Among 11 crystals of space group R3, the task is to identify a crystal whose transverse speed of sound equals 5.288 km/s within 0.100 km/s. Each candidate in turn is calculated with LDA in CP2K. Earlier calculations give the volume per atom for each candidate, as shown in the following table.

| candidate | volume per atom (Å³) |
|---|---|
| CdBiO3 | 14.164 |
| Si3Ge3N8 | 10.134 |
| TiCd2SnO6 | 12.061 |
| Cd2BiSbO6 | 13.502 |
| Al3BiO6 | 9.799 |
| Mg2TiSiO6 | 9.314 |
| ScGaIn2O6 | 11.447 |
| Al2GaInS6 | 18.020 |
| AlGa2InS6 | 18.304 |
| AlGaIn2S6 | 19.303 |
| Al3GaO6 | 8.614 |

Among crystals of space group R3, earlier results show that those with a larger volume per atom mostly have a lower transverse speed of sound. This trend guided the choice of candidates.

As a starting point, Al3GaO6 is calculated, giving a transverse speed of sound of 5.503 km/s.

Since the result lies above the target, the next candidate should have a larger volume per atom. This is Mg2TiSiO6, with 9.314 Å³, and its calculation gives 5.224 km/s.

This crystal therefore meets the target of 5.288 km/s, and no further candidates need to be examined.